Target: a minimum direct gap of 2.03 eV ± 0.02 eV for Ga2O3 (C2/m). Runs with PBEsol in VASP vary the biaxial strain in the (010) plane until the target is met. Runs are possible only at 0, +1, +2 and +3 %.

Starting at 0 %, the calculation returns 2.23 eV. The opening run takes an extreme setting. Its value comes out too high, so only the settings on one side stay in play. Next is +2 %, which gives 2.04 eV. The result is close enough to the target of 2.03 eV. The search stops here.